Finding the share of Cl replaced by Br at which K2WCl6 (Fm-3m) reaches a target mean nearest-neighbour distance

At which share of Cl replaced by Br does the mean nearest-neighbour distance of K2WCl6 (Fm-3m) come to 2.63 Å, within 0.01 Å? This was determined from r2SCAN calculations in VASP. Within this study, runs can be made at 0, 16.7, 50, 83.3 and 100 % and at no other setting.

Starting from 0 %, we obtain 2.61 Å.

16.7 % was tried next, because the first run, made at the end of the range of settings, gave a value that was too low and left candidates on one side only. It gave 2.63 Å.

This lies within the tolerance, and the search for 2.63 Å ended after two runs.